**The strain along [100] under uniaxial stress at which Hg6Si2O7 (C2/m) reaches a target transverse strain**

For Hg6Si2O7 (C2/m), we search for the strain along [100] under uniaxial stress at which the transverse strain equals −0.752 % within 0.070 %. All runs use PBE+D3(BJ) in VASP. Only -1.6, -0.8, +0.8 and +1.6 % are available as settings for the runs.

At +0.8 %, the first calculation yields −0.355 %.

The current result is too high. We use the fact that a crystal that is stretched in one direction usually shrinks across it and choose +1.6 % as the next setting. This run gives −0.721 %.

The result meets the target −0.752 % within the tolerance, and we stop here after two runs.